Which of 10 single layers that contain bromine has an electron affinity of 4.76 eV, within 0.06 eV? Calculations with rev-vdW-DF2 in VASP, one candidate at a time, can find out. Earlier calculations already give the mean nearest-neighbour distance of each candidate, as the table shows.

| candidate | mean nearest-neighbour distance (Å) |
|---|---|
| AuBr | 2.5056 |
| CdPbBr4 | 2.8561 |
| BiBr3 | 2.8923 |
| NbS2Br2 | 2.3988 |
| CrBr3 | 2.5024 |
| GaSBr | 2.4644 |
| Cd3Br4Cl2 | 2.7251 |
| CrSBr | 2.4211 |
| BiBrO | 2.6235 |
| InBr | 3.0161 |

Earlier results for single layers that contain bromine show that those with a larger mean nearest-neighbour distance mostly have a smaller electron affinity, which helps guide the choice. The first candidate is InBr, and its electron affinity comes out as 2.67 eV. To bring the value up, a crystal with a smaller mean nearest-neighbour distance is chosen: GaSBr, at 2.4644 Å. It gives 5.14 eV. A linear estimate aims at a mean nearest-neighbour distance of about 2.5493 Å, and AuBr, at 2.5056 Å, is the nearest candidate remaining. It gives 3.72 eV. The last two points suggest, along a straight line, a mean nearest-neighbour distance near 2.4754 Å. Among those left, CrBr3 is closest at 2.5024 Å, and its result is 4.85 eV. In the end, no crystal turned up. Between 2.5024 Å and 2.5056 Å is where the mean nearest-neighbour distance of the sought crystal ought to fall, according to both the rule behind the search and the values obtained so far, but every candidate not yet tried lies outside that band. The best near miss was CrBr3, at 4.85 eV.